### Matching a wanted refractive index in TiO2 (rutile) by changing the share of Ti replaced by Sn

You want to know what share of Ti replaced by Sn brings the refractive index of TiO2 (rutile) to 2.45, give or take 0.03. I find out with PBEsol in the unnamed code. Keep in mind that the setup allows 0, 25, 50 and 75 % and nothing else.

The first run, at 0 %, gives 2.81. The first run was made at an extreme of the available settings, and the value obtained was too high. Only the settings on one side therefore remain, and 50 % is taken next. It gives 2.45. That is within the tolerance, and the search stops here.